We look for the biaxial strain in the (0001) plane that brings the mean nearest-neighbour distance of TiSiC2 (P3m1) to 1.9294 Å, within 0.0008 Å, using PBE calculations in VASP. The accessible settings are limited to -2, -1, 0, +1 and +2 %.

At +2 % the first run gives 1.9333 Å.

0 % is chosen next, because the value is too high and stretching a crystal usually moves its atoms apart. It gives 1.9256 Å.

The last two runs give a linear estimate of about +1.0 %. At +1 %, the nearest available setting, the result is 1.9294 Å.

The result is close enough to 1.9294 Å, and the search is complete after three runs.